The aim is a strain normal to the plane of 1.085 % (tolerance 0.200 %) for ScFeRh (Imma), to be reached by varying the biaxial strain in the (001) plane. Calculations use PET-OMat-S in UPET 0.3.1. Calculations are available only at -3, -1.5, +1.5 and +3 %.

A first calculation at -3 % returns 1.774 %. +1.5 % is chosen next because the value is too high and a crystal that is stretched in a plane usually gets thinner across it. This run gives -1.402 %. A linear estimate from the last two points places the target near -2.0 %. We run the closest setting, -1.5 %, and obtain 1.213 %. This lies within the tolerance, and the search ends after three runs.